Problem: from 11 crystals of three elements, find a crystal with a formation energy of −1.65 eV/atom (tolerance 0.06 eV/atom). The formation energy is computed with MACE-MPA-0 in MACE 0.3.16 for one candidate at a time.

For each candidate, the table lists the mean nearest-neighbour distance obtained in earlier calculations.

| candidate | structure | mean nearest-neighbour distance (Å) |
|---|---|---|
| MgCu2O4 | spinel | 1.9955 |
| Na2Si2O5 | I4_1/a | 1.7859 |
| ZnGeO3 | R32 | 1.9522 |
| Ta2MoSi6 | C222 | 2.5643 |
| CdHg3S4 | P-43m | 2.5874 |
| TiNbN2 | Imma | 2.1413 |
| CuGe3Te4 | Cmmm | 2.9034 |
| TiFeH2 | Pmma | 1.7686 |
| CoPtSi4 | I4_1/amd | 2.3699 |
| RbIO4 | F-43m | 2.0796 |
| In7As3P4 | R3m | 2.6112 |

Earlier results for crystals of three elements show that those with a larger mean nearest-neighbour distance mostly have a higher formation energy. This guides the choice of candidates.

We start with In7As3P4, which gives −0.23 eV/atom. This is too high, so a crystal with a smaller mean nearest-neighbour distance is taken next: ZnGeO3, with 1.9522 Å. It gives −1.65 eV/atom. With a result this close to −1.65 eV/atom, this crystal is the one looked for, and the search is complete.